# The biaxial strain in the (110) plane that gives Si (diamond) a chosen minimum optical phonon frequency

Here, spline MEAM calculations in LAMMPS locate the biaxial strain in the (110) plane that gives Si (diamond) a minimum optical phonon frequency of 470 cm⁻¹ to within 2 cm⁻¹. Runs are possible at -1.6, -0.8, +0.8 and +1.6 % only.

The search begins at −1.6 %, which yields 504 cm⁻¹. The first result, from a setting at the end of the range, lies above the target. The remaining settings all lie on one side, and the search picks −0.8 % from them. This run returns 498 cm⁻¹. Continuing the same way, the search tries +1.6 %, which yields 470 cm⁻¹. With this result inside the tolerance, the search concludes after three runs.